Which thickness of a film with (100) faces gives SnO2 (rutile) a mean nearest-neighbour distance of 2.0633 Å, within 0.0010 Å? This is determined with PW91 in SIESTA. No settings other than 4.8, 7.2, 9.6 and 12 Å are available for runs.

A first run at 9.6 Å yields 2.0845 Å. Too high, with no direction known from one run. A second run at 7.2 Å yields 2.0777 Å. The last step went the right way but not far enough. At 4.8 Å the result is 2.0636 Å. The result is within the tolerance, and the search stops.

The runs, in the order in which they were carried out, are as follows.

| thickness (Å) | mean nearest-neighbour distance (Å) |
|---|---|
| 9.6 | 2.0845 |
| 7.2 | 2.0777 |
| 4.8 | 2.0636 |